So here's the problem: for Ag3Au7Sn2Bi3 (P3m1), what pressure gives a volume per atom of 22.79 Å³, to within 0.08 Å³? We'll work it out with PET-OMat-S calculations in UPET 0.3.1. Runs exist for 0, 1.5, 3, 4.5 and 6 GPa. Those are the only settings we can pick from.

So first we try 0 GPa. That gives 23.65 Å³. The current value is too high. It is known that pressure lowers the volume per atom. Following that, the next setting is 1.5 GPa, with a result of 23.18 Å³. If we draw a straight line through the last two runs, it reaches the target at about 2.7 GPa. The nearest setting we can use is 3 GPa, and that gives 22.77 Å³. Since this is within the tolerance of the target value, there is no need for another run.